## Pressure required for a target mean nearest-neighbour distance in AlNi (CsCl type)

Question: at which pressure does the mean nearest-neighbour distance of AlNi (CsCl type) reach 2.456 Å, within 0.001 Å? The answer is obtained from PBEsol calculations in GPAW 26.7.0. Calculations are available only at 0, 1.5, 3 and 6 GPa.

Starting at 0 GPa, the value obtained is 2.482 Å. The result is too high. The next setting, 3 GPa, was taken on the side indicated by the fact that pressure usually brings the atoms closer together. It gave 2.469 Å. The straight line through the previous two results meets the target at roughly 6.0 GPa, so the next run is at 6 GPa, the closest setting available. It gives 2.456 Å. This satisfies the tolerance for the target value 2.456 Å, and the search ends after three runs.

Complete list of runs, in order of execution:

| pressure (GPa) | mean nearest-neighbour distance (Å) |
|---|---|
| 0 | 2.482 |
| 3 | 2.469 |
| 6 | 2.456 |